A wanted volume per atom for Nb2WMo2 (Fmm2): finding the right share of Mo replaced by Ta

A value of the share of Mo replaced by Ta is looked for at which the volume per atom of Nb2WMo2 (Fmm2) lies within 0.05 Å³ of 17.26 Å³. The calculations are done in VASP 6.6.1 with r2SCAN. The choice of settings is limited, since a run can be set up only at 0, 25, 50, 75 and 100 %.

First, the calculation is run at 0 %, giving 16.57 Å³. The first run was made at an end of the range, and the value obtained was too low. Only the settings on one side therefore remain, so 50 % is tried next. It gives 17.00 Å³. A straight line through the last two runs reaches the target at about 80 %. The nearest setting available is 75 %, where 17.27 Å³ is obtained. The target is therefore met within the tolerance, and the search ends here after three runs.